Among 14 crystals of space group R3, a crystal with a minimum direct gap of 6.747 eV, within 0.200 eV, is sought. The candidates are calculated individually with G0W0@PBE in VASP. All calculations start from geometries previously relaxed with PBE.

The table below gives the known mean atomic mass for every candidate.

\begin{tabular}{lr}
\hline
candidate & mean atomic mass (u) \\
\hline
LaScBi2O6 & 70 \\
LaYAlGaO6 & 42 \\
Mg2TiSiO6 & 22 \\
ZnCdSn2O6 & 51 \\
Mg2HfSiO6 & 35 \\
LaGa2BiO6 & 58 \\
Al3GaO6 & 25 \\
Li2TaNbO6 & 38 \\
Li2MoSnO6 & 32 \\
Ca2ZrHfS6 & 54 \\
Sc3AlO6 & 26 \\
Li3SI & 36 \\
Sc2AlGaO6 & 28 \\
TaNbCu2O6 & 50 \\
\hline
\end{tabular}

The selection is guided by a trend seen in earlier results for crystals of space group R3: those with a higher mean atomic mass tend to have a smaller minimum direct gap. The first result, for LaYAlGaO6, is 6.402 eV. The value lies below the target. Moving to a lower mean atomic mass, the next choice is Li2TaNbO6 (mean atomic mass: 38 u), with the result 5.079 eV. For Li2TaNbO6, the result departs from the target despite the trend, which indicates that factors other than mean atomic mass play a part. The search goes on. Since the value falls short of the target, the next candidate has a lower mean atomic mass. This is Sc3AlO6 (26 u), which yields 6.777 eV. This is the crystal that was sought, and the search ends here.